We search for the pressure that brings the mean nearest-neighbour distance of KAlTeS (Pmm2) to 2.534 Å, allowing 0.004 Å, using r2SCAN in VASP. The available runs cover 0, 1.5, 3 and 4.5 GPa and no other settings.

Starting from 0 GPa, the calculation returns 2.585 Å. So far the result is too high. It is known that pressure usually brings the atoms closer together. This points to 1.5 GPa as the next setting, which yields 2.556 Å. A straight line through the last two runs reaches the target at about 2.6 GPa. The nearest available setting is 3 GPa, which gives 2.531 Å. At 3 GPa the result, 2.531 Å, is close enough to 2.534 Å. That ends the search after three runs.